Among 9 crystals that contain zinc, one with an effective hole mass of 0.441 mₑ within 0.007 mₑ is sought. Candidates are calculated one after another using LAK in VASP. The table below lists the minimum direct gap of each candidate, taken from earlier calculations.

| candidate | minimum direct gap (eV) |
|---|---|
| ZnGa2SnN4 (Pm) | 0.823 |
| ZnS (zinc blende) | 2.982 |
| MgZn3Se4 (Pmm2) | 2.437 |
| Zn2TeSe (R3m) | 1.166 |
| CsZnAs (P-6m2) | 0.815 |
| MgZnSe2 (P-4m2) | 2.745 |
| Zn2TeSe (P-4m2) | 1.687 |
| Zn2TeSe (P3m1) | 1.156 |
| BaZnNF (P4/nmm) | 2.097 |

Among crystals that contain zinc, a larger minimum direct gap has in earlier results mostly gone together with a larger effective hole mass, and the selection follows this relation. For the first candidate, Zn2TeSe (R3m), the calculation gives 0.265 mₑ. A result below the target calls for a crystal with a larger minimum direct gap. The next candidate, Zn2TeSe (P-4m2) (1.687 eV), gives 0.284 mₑ. The value lies below the target. The search therefore moves to MgZn3Se4, with a larger minimum direct gap of 2.437 eV, and obtains 0.384 mₑ. The last two results, taken on a straight line, point to a minimum direct gap of about 2.864 eV. The closest remaining crystal, ZnS with 2.982 eV, gives 0.441 mₑ. The result matches the target of 0.441 mₑ within the tolerance, so this is the crystal that was looked for.